Calculations with PET-OMat-S in UPET are used to find the pressure at which HfVW2N2 (P4mm) has a lattice parameter a of 3.097 Å, to within 0.001 Å. At settings other than 0, 2, 4, 6 and 8 GPa, no runs could be done.

A first run at 0 GPa results in 3.111 Å.

Up to this point the value was too high. It is known that pressure usually shortens the lattice parameters, so the search moved to 2 GPa and obtained 3.104 Å.

A straight line through the last two runs reaches the target at about 4.0 GPa. The nearest available setting is 4 GPa, which gives 3.097 Å.

This is within the tolerance, so the search ended after three runs.

The runs described so far are summarised below in the order in which they were made.

```
pressure (GPa)  a (Å)
0               3.111
2               3.104
4               3.097
```